Among 10 point defects in crystals that contain chlorine, I looked for one with a change in volume per atom of 1.34 % to within 0.10 %. The calculations were done with PET-OMAD-S in UPET 0.3.1, one candidate at a time.

The table below lists the distance to the site's neighbours for each candidate, taken from earlier calculations.

| candidate | crystal structure | defect | mean distance to neighbours (Å) |
|---|---|---|---|
| Sc2PCl3 | P4/mmm | 16.7% S | 2.510 |
| K4PCl | R-3m | C-doped, cell of 24 atoms | 3.072 |
| Cd2PCl | R3m | S-doped, +2.4% biaxial strain in the (0001) plane, cell of 28 atoms | 2.565 |
| La5Pb3Cl | P6_3/mcm | Si-doped, cell of 36 atoms | 3.507 |
| Ca3PCl3 | Pm-3m | S-doped, cell of 28 atoms | 2.850 |
| Ca2AsCl | P3m1 | S-doped, cell of 36 atoms | 2.748 |
| Ca3Cu2Cl2O4 | I4/mmm | 25% P | 2.232 |
| SrCl2 | fluorite | Ca-doped, cell of 48 atoms | 2.912 |
| Cu3TeS3Cl | R3m | Br-doped, cell of 32 atoms | 2.540 |
| K4Na4AsPCl2 | Pm | Te-doped, cell of 24 atoms | 3.360 |

In earlier results for point defects in crystals that contain chlorine, the ones with a larger distance to the site's neighbours were mostly the ones whose change in volume per atom was smaller, and that guided the order of the search.

First came Ca3Cu2Cl2O4 with 25% P. Its change in volume per atom came out at 16.43 %. The value is too high, so the next choice was Te-doped K4Na4AsPCl2, whose distance to the site's neighbours is larger at 3.360 Å. It came out at 2.52 %. From the two latest results, a straight line suggests a distance to the site's neighbours of roughly 3.456 Å. Among the remaining candidates, Si-doped La5Pb3Cl is closest with 3.507 Å. Its result was -1.01 %. The short version is that the search found nothing. Its guiding rule and the values we have so far point to a distance to the site's neighbours between 3.360 Å and 3.507 Å for the crystal we are after. Among the candidates still untried, none has a value in that interval. Of everything we computed, Te-doped K4Na4AsPCl2 was nearest, at 2.52 %.